The target is a density of 5.34 g/cm³ for FeS2 (Pnnm), with a tolerance of 0.02 g/cm³. The setting varied is pressure. Each run is an LDA calculation in GPAW. No setting other than 0, 5, 10 and 15 GPa is open for a run.

The first calculation is done at 15 GPa. It gives 5.59 g/cm³.

The last result was too high. The choice of the next setting follows from the fact that pressure raises the density. That setting is 10 GPa. It yields 5.47 g/cm³.

A straight line through the last two runs reaches the target at about 4.6 GPa. The nearest available setting is 5 GPa. It gives 5.35 g/cm³.

The search ends here, after three runs. The result is within the tolerance.